Search over the biaxial strain in the (0001) plane for a desired volume per atom of BeTe (wurtzite)

For BeTe (wurtzite), the aim is a volume per atom of 23.3 Å³ within 0.1 Å³. The biaxial strain in the (0001) plane is varied, and each setting is calculated with PBE in Quantum ESPRESSO. The available settings for this search are -1.5, -0.75, 0, +0.75 and +1.5 %, so the answer has to be taken from these alone.

The initial setting is 0 %, and it gives 22.7 Å³. Because stretching a crystal usually gives it more volume, a result that is too low tells us which side of the range to try next. We therefore choose +0.75 % and obtain 23.0 Å³. From a straight line through the latest two values, the target falls at roughly +1.50 %. Running the nearest setting, +1.5 %, gives 23.3 Å³. The search is therefore complete after three runs.